The goal is a volume per atom of 14.00 Å³ for VIr (P4/mmm), with a tolerance of 0.01 Å³, and the setting we vary is the biaxial strain in the (001) plane. Each run is a PET-OMat-S calculation in UPET. We can only run the calculation at a fixed set of settings, namely -0.75, 0, +0.75 and +1.5 %.

Our first setting is 0 %, and it gives 13.91 Å³. The current value is too low. It is known that stretching a crystal usually gives it more volume. Following that, the next setting is +1.5 %, with a result of 14.12 Å³. A linear estimate from the last two points puts the target near +0.64 %. So we go to +0.75 %, the closest available setting, and get 14.01 Å³. So the result falls within the tolerance, and the search is finished after three runs.